Here we search for the isotropic strain that gives SiC (P6_3mc) an energy above the undeformed crystal of 13 meV/atom, within 2 meV/atom. Each run is a calculation with LDA in the unnamed plane-wave code. The available settings are +0.75, +1.5, +2.25 and +3 %, and runs can only be done at these values.

We start at +0.75 % and get 4 meV/atom. The current result is too low. We can use what we know, namely that the energy rises as the crystal is deformed further, to pick +2.25 % as the next setting. It gives 31 meV/atom. The target lies between the results at +0.75 % and +2.25 %, so the next run is at +1.5 %, which lies between them. It gives 14 meV/atom. This falls within the tolerance, so the search is finished.